Here is the question. At which share of Sc replaced by In does the Young's modulus of Sc3AlN4 (Pmmm) reach 317.54 GPa, within 5.00 GPa? We answer it with MACE-MPA-0 calculations in MACE. There are runs at 0, 33.3, 66.7 and 100 %. Those are the only settings we can use.

The search begins at 0 %, which gives 360.91 GPa.
With the extreme setting yielding an excessive value in the first run, the remaining candidates all lie on a single side. The subsequent calculation at 66.7 % returns 270.88 GPa.
From a straight line through the last two runs, the target sits at roughly 32 %. Running at 33.3 %, the closest option, gives 315.83 GPa.
This is close enough to 317.54 GPa. We are done, after three runs.